How the share of Cl replaced by I was adjusted to set the longitudinal speed of sound of KCl (rock salt)

Our goal was a longitudinal speed of sound of 2.92 km/s, within 0.07 km/s, for KCl (rock salt). The question was which share of Cl replaced by I gave this, and we found out by calculation with AM05 in SIESTA. We could only run calculations at 0, 25, 50, 75 and 100 %, so we limited the search to these settings.

As a starting point we chose 75 %. The result was 2.65 km/s. We were below the target and did not yet know the direction, so we tested 100 %. The result was 2.43 km/s. Using a linear estimate from the last two runs, we expected the target at about 44 %. The run at 50 %, the nearest available setting, gave 2.92 km/s. The value lay within the tolerance, and the search was complete after three runs.

Here are all of the runs from this walkthrough, listed in the order they were made.

```
share replaced (%)  longitudinal speed of sound (km/s)
75                                                2.65
100                                               2.43
50                                                2.92
```